The task is to find, among 16 crystals that contain oxygen, one with a volume per atom of 28.054 Å³ to within 0.100 Å³. Candidates are calculated one by one with SevenNet-0 in SevenNet 0.13.0.

The known mean atomic masses of the candidates are as follows.

| candidate | structure | mean atomic mass (u) |
|---|---|---|
| YAuH2O4 | Pm | 43.99 |
| LuScO3 | Pnma | 53.58 |
| Sc2ZrPbO6 | R32 | 48.43 |
| Ba2NbInO6 | P4/mmm | 57.84 |
| Ba2ScTaO6 | P4/mmm | 59.66 |
| LuNbO4 | Cmmm | 55.31 |
| ZnAlInO4 | R3m | 38.74 |
| Li6TaNb2O6 | P-31m | 33.63 |
| CsLaGe2O6 | P4/mmm | 51.31 |
| Sr4As2O | I4/mmm | 73.76 |
| Sr2TaInO6 | Fm-3m | 56.70 |
| BaSrHf2O6 | R3m | 67.79 |
| NbInO4 | P2_1/c | 45.29 |
| RbSbO3 | cubic perovskite | 51.05 |
| LuVO4 | I4_1/amd | 48.32 |
| Li4H3BrO3 | P2_1/m | 14.43 |

Within crystals that contain oxygen, earlier work shows that a larger volume per atom is mostly found together with a higher mean atomic mass, and candidates are chosen accordingly.

Starting with Sc2ZrPbO6, one obtains 13.158 Å³.

The result falls short of the target. The next candidate is therefore Sr4As2O, whose mean atomic mass is higher at 73.76 u, and it yields 28.020 Å³.

The result falls within the tolerance of the target, so this is the crystal being sought.